**Finding the biaxial strain in the (0001) plane at which LuYAl2O6 (P-3m1) reaches a chosen density**

Our question concerns LuYAl2O6 (P-3m1): for which biaxial strain in the (0001) plane is its density equal to 5.78 g/cm³, within a tolerance of 0.01 g/cm³? We answer it by calculation, using VASP with PBE. It should be kept in mind that runs are possible at -1, 0, +1 and +2 % and at no other settings.

Our starting point is 0 %, which gives 5.87 g/cm³.
The current value is too high. From physics we expect the following: stretching a crystal usually lowers its density. Following this, we continue with +2 % and obtain 5.76 g/cm³.
The runs at 0 % and +2 % lie on either side of the target. We therefore choose +1 %, which lies between them, and obtain 5.82 g/cm³.
The results for +1 % and +2 % bracket the target of 5.78 g/cm³, and there is no setting between them. Neither result lies within the tolerance. The best we can report is +2 %, which gives 5.76 g/cm³, together with a linear estimate of about +1.7 % for the setting that would meet the target.

For reference, every run from the preceding steps is collected in the following table, in the order of execution.

```
strain (%),density (g/cm³)
0,5.87
2,5.76
1,5.82
```